We look for a crystal with a shear modulus of 60 GPa, give or take 1 GPa, among 15 crystals that contain aluminium. Each candidate is calculated in turn with PET-OMAD-S in UPET. Earlier calculations provide the volume per atom of every candidate, as summarized in the following table.

| candidate | structure | volume per atom (Å³) |
|---|---|---|
| Al3Ir | P-6m2 | 15.26 |
| Al2Ga4SbAs5 | Cm | 23.72 |
| GaAlAs2 | P-4m2 | 22.84 |
| AlGa2As2P | Cm | 21.88 |
| AlIn3Sb2As2 | C2 | 29.75 |
| ScAl2GaN4 | P-42m | 11.60 |
| AlGa3Bi3P | Cm | 28.36 |
| Al4GaAs2P3 | R3m | 21.36 |
| Al2AsN | P3m1 | 15.95 |
| Al2Cu4Pt | R3m | 13.13 |
| Y2Al3SiSn | Cm | 20.50 |
| Al3Ni | P-6m2 | 14.19 |
| Al4Ga3As2P5 | R3m | 21.01 |
| Al2GaInB2Sb6 | C2 | 25.69 |
| Al6Se7 | P2_1/m | 20.52 |

In crystals that contain aluminium, as earlier results show, the shear modulus mostly decreases as the volume per atom becomes larger. This served as our guide in the search. First we calculate Al4GaAs2P3 and obtain 40 GPa. The result is below the target. We therefore pick Al2Cu4Pt, whose volume per atom is smaller at 13.13 Å³, and obtain 60 GPa. That matches the target of 60 GPa, and the search stops after two runs.